### A worked example: screening crystals that contain barium by formation energy

Among 15 crystals that contain barium, we look for one whose formation energy comes to -1.7315 eV/atom, allowing 0.1000 eV/atom either way. We calculate the formation energy with PBEsol in the unnamed plane-wave code, one crystal at a time.

Here are the candidates together with their mean nearest-neighbour distances, taken from earlier calculations.

| candidate | structure | mean nearest-neighbour distance (Å) |
|---|---|---|
| Ba3ZrNb2O9 | P-3m1 | 2.21 |
| Ba2Ag2BiP | P-6m2 | 2.96 |
| Ba2ZrTiO6 | Amm2 | 2.12 |
| Ba3Ga2O6 | I4/mmm | 2.15 |
| BaNaP | P-62m | 3.09 |
| Ba2Zn3As2O2 | I4/mmm | 2.43 |
| BaCa3Sb2O | I4mm | 2.75 |
| Ba3SrZr2Sn2O12 | I4mm | 2.22 |
| BaNi4O8 | R-3m | 1.95 |
| Ba2CaAs2 | Cmc2_1 | 3.03 |
| Ba2TaAsO6 | Fm-3m | 2.19 |
| Ba4SrO5 | I4/m | 2.64 |
| Ba3LaBi2 | Immm | 3.52 |
| BaZn3O4 | Cmmm | 2.08 |
| BaSrHf2O6 | P4/mmm | 2.23 |

When we choose among the candidates, a pattern from earlier results helps. In crystals that contain barium, those with a larger mean nearest-neighbour distance mostly also have a higher formation energy. First we take BaSrHf2O6, for which the formation energy is -3.4023 eV/atom. Too low. So the next pick has a larger mean nearest-neighbour distance. Ba2CaAs2, with 3.03 Å, gives -1.1452 eV/atom. A linear estimate from the last two results suggests a mean nearest-neighbour distance of about 2.82 Å. Among the crystals still left, BaCa3Sb2O is nearest, at 2.75 Å. Its result is -1.6842 eV/atom. This matches the target of -1.7315 eV/atom, so this crystal is the one we were looking for. The search took three runs.